**Finding the pressure that gives MgMn3Cd2Te6 (P4/mmm) the maximum atomic spin moment I want**

Which pressure brings the maximum atomic spin moment of MgMn3Cd2Te6 (P4/mmm) to 4.182 μB, within 0.005 μB, can be answered with PBEsol calculations in VASP 6.6.1, and that is what was done here. The calculations can only be done at 0, 1, 2 and 3 GPa, not at values in between.

Starting at 0 GPa, the calculation yields 4.216 μB. The first run used the setting at the very end of the range, and its result was too high, so the search continued with the settings on the only side left, beginning with 2 GPa. It gave 4.151 μB. Drawing a straight line through the two most recent points puts the target near 1.0 GPa, so the next run is at 1 GPa, the closest setting available, and it yields 4.185 μB. That is within the tolerance of the target, so the search stops here.